I searched for the thickness of a film with (10-10) faces at which the calculated electron affinity of AlN (wurtzite) equals 2.738 eV within 0.009 eV. All runs used r2SCAN in VASP. Only a fixed set of settings could be run, namely 8.1, 10.8, 13.5 and 16.2 Å.

A first run at 16.2 Å resulted in 2.553 eV. Since the first result, taken at the outermost setting, was too low, only one direction was left to explore. The next run used 13.5 Å and returned 2.586 eV. The change was in the right direction but too small. A run at 8.1 Å gave 2.735 eV. This falls within the tolerance, and the search was complete.